# Searching crystals that contain oxygen for a target effective hole mass

I look for an effective hole mass of 0.411 mₑ, within 0.060 mₑ, among 11 crystals that contain oxygen. Each candidate is calculated separately with r2SCAN in the unnamed code. I start from the minimum direct gaps calculated earlier for each candidate.

```json
[
  {"candidate": "BaTi2PbO6", "structure": "Pmm2", "minimum direct gap (eV)": 2.4},
  {"candidate": "La2ScAlO6", "structure": "C2/m", "minimum direct gap (eV)": 4.6},
  {"candidate": "Lu3NbO7", "structure": "Cmcm", "minimum direct gap (eV)": 3.2},
  {"candidate": "BaHfAl2O6", "structure": "R32", "minimum direct gap (eV)": 3.8},
  {"candidate": "Y3NbO7", "structure": "Cmcm", "minimum direct gap (eV)": 3.4},
  {"candidate": "Cu2O", "structure": "Pn-3m", "minimum direct gap (eV)": 0.8},
  {"candidate": "Y2ScAlO6", "structure": "C2/m", "minimum direct gap (eV)": 4.8},
  {"candidate": "Zr3HfO8", "structure": "R-3m", "minimum direct gap (eV)": 4.2},
  {"candidate": "ZrAl2PbO6", "structure": "R32", "minimum direct gap (eV)": 3.1},
  {"candidate": "LuScB2O6", "structure": "R-3", "minimum direct gap (eV)": 5.0},
  {"candidate": "Bi2SeO2", "structure": "I4/mmm", "minimum direct gap (eV)": 1.8}
]
```

Among crystals that contain oxygen, a larger minimum direct gap has mostly gone with a larger effective hole mass in earlier results. This guides my choice.

I start with BaHfAl2O6. Its effective hole mass comes out at 1.064 mₑ.

The result is above the target, so the next pick has a smaller minimum direct gap. That is BaTi2PbO6, with 2.4 eV, and it gives 0.642 mₑ.

A straight line through the last two results puts the target at a minimum direct gap of about 1.6 eV. Of those left, Bi2SeO2 comes nearest, at 1.8 eV. It gives 0.514 mₑ.

The last two results, joined by a straight line, point to a minimum direct gap of about 1.3 eV. I pick Cu2O, at 0.8 eV, and get 0.418 mₑ.

That is the crystal sought. I needed four runs to find it.